Finding a crystal with a given band gap among crystals that contain cadmium

Our task is to find a crystal. It should have a band gap of 0.939 eV, within 0.070 eV. The candidates are 8 crystals that contain cadmium, and we calculate them one by one with PBE in Quantum ESPRESSO 7.5. Before these calculations, the structures were relaxed. The method used for that step was PBEsol.

The table below lists the mean atomic mass of every candidate. These values are already known.

\begin{tabular}{lr}
\hline
candidate & mean atomic mass (u) \\
\hline
Cd2SeS (R-3m) & 84.0 \\
CsCdCl3 (cubic perovskite) & 70.3 \\
CdGeSbP (R3m) & 84.4 \\
Zn3CdO4 (Amm2) & 46.6 \\
Cd2SeS (P3m1) & 84.0 \\
ZnCd2Te2Se (P3m1) & 104.1 \\
Ga2CdSe4 (Aem2) & 81.1 \\
CdSiO3 (R32) & 37.7 \\
\hline
\end{tabular}

The mean atomic mass is a good guide here. For crystals that contain cadmium, earlier results show that a higher mean atomic mass mostly means a smaller band gap. We choose candidates with this in mind.

The first candidate is Cd2SeS (R-3m). Its band gap comes out as 0.000 eV.

This result is too low. So we pick a crystal with a lower mean atomic mass. We choose CsCdCl3, whose mean atomic mass is 70.3 u. It gives 1.836 eV.

By a straight line through the last two points, the target lies near 77.0 u in mean atomic mass. Ga2CdSe4 (81.1 u) is nearest and gives 0.954 eV.

This is the crystal we were looking for. The search stops here.